This section determines the biaxial strain in the (100) plane for which ZnAlGaO4 (Imma) attains a mean nearest-neighbour distance of 1.957 Å, to within 0.002 Å, using r2SCAN calculations in VASP. Only the settings 0, +1.5, +3 and +4.5 % are available for the runs.

As a starting point, a run at 0 % yields 1.933 Å. So far the value is too low. Since stretching a crystal usually moves its atoms apart, the next setting should lie on the side that corrects this, and +1.5 % was chosen. It gave 1.946 Å. By a linear estimate from the two most recent runs, the target lies at about +2.8 %. The calculation at the nearest available setting, +3 %, gives 1.957 Å. This result lies close enough to the target, so no further runs are needed.